**Pressure as a means of setting the mean nearest-neighbour distance of NbPbNO2 (P4/mmm)**

The aim is to find, by calculation with PBEsol in VASP 6.6.1, the pressure for which the mean nearest-neighbour distance of NbPbNO2 (P4/mmm) equals 2.1574 Å within 0.0020 Å. Calculations are available at 0, 3, 6 and 12 GPa and at no other settings.

At 0 GPa, the starting point, the result is 2.1778 Å. It is known that pressure usually brings the atoms closer together. Given a value that is too high, the search turns to 6 GPa, where the result is 2.1578 Å. The target of 2.1574 Å is thereby met within the tolerance, after two runs in all.